The question here is at which biaxial strain in the (001) plane the minimum direct gap of Sr2HfTiO6 (Amm2) reaches 3.261 eV, within 0.007 eV. Calculations with rSCAN in Quantum ESPRESSO are used to answer it. Before these calculations, all structures were relaxed with r2SCAN. Only the settings -0.75, 0, +0.75 and +1.5 % were available for the runs.

Starting at 0 %, the calculation gives 3.282 eV. Since the value is too high and one run alone cannot show the direction, a second run follows at -0.75 %, giving 3.298 eV. Linear estimation from the last two runs gives about +0.98 %. Of the available settings, +0.75 % lies nearest, and it yields 3.247 eV. The search ends without a match. Between 0 % and +0.75 %, which are neighbours among the available settings, the result passes the target of 3.261 eV, yet both values stay outside the tolerance. Of the two, +0.75 % comes closest, at 3.247 eV, and linear interpolation places the target near +0.45 %.